# Screening of crystals that contain sulfur for band gap

Calculations with HSE06 in PySCF 2.15.1, made for one candidate at a time, are used to identify which of 10 crystals that contain sulfur has a band gap of 2.88 eV, within 0.10 eV. For the relaxation of the structures, which was done first, PBE was used.

For all candidates, the mean atomic mass is known already, as listed here.

```json
[
  {"candidate": "Pb2SeS", "structure": "R-3m", "mean atomic mass (u)": 131.36},
  {"candidate": "SnPb2S3", "structure": "P-3m1", "mean atomic mass (u)": 104.88},
  {"candidate": "K2S", "structure": "antifluorite", "mean atomic mass (u)": 36.75},
  {"candidate": "Ge2TeS", "structure": "Cm", "mean atomic mass (u)": 76.23},
  {"candidate": "SnPbTeS", "structure": "C2/m", "mean atomic mass (u)": 121.39},
  {"candidate": "BaAg2SnS4", "structure": "I222", "mean atomic mass (u)": 75.00},
  {"candidate": "SnPb3SeS3", "structure": "Pm-3m", "mean atomic mass (u)": 114.43},
  {"candidate": "CsCu3S2", "structure": "P-3m1", "mean atomic mass (u)": 64.61},
  {"candidate": "LaCuSO", "structure": "P4/nmm", "mean atomic mass (u)": 62.63},
  {"candidate": "BaS", "structure": "rock salt", "mean atomic mass (u)": 84.70}
]
```

Among crystals that contain sulfur, a higher mean atomic mass has mostly gone with a smaller band gap in earlier results. The choice of candidate follows this. As a starting point, Ge2TeS is calculated, giving a band gap of 0.86 eV. The value is below the target. Moving to a lower mean atomic mass, the search turns to LaCuSO (62.63 u), which gives 2.77 eV. This is too low, so a crystal with a lower mean atomic mass comes next: K2S, whose mean atomic mass is 36.75 u. It gives 3.31 eV. The search ended without a match. Based on the results gathered and the rule that guided the search, the wanted crystal was expected to have a mean atomic mass between 36.75 u and 62.63 u, yet none of the untried candidates fell within that range. The closest result was that of LaCuSO, at 2.77 eV.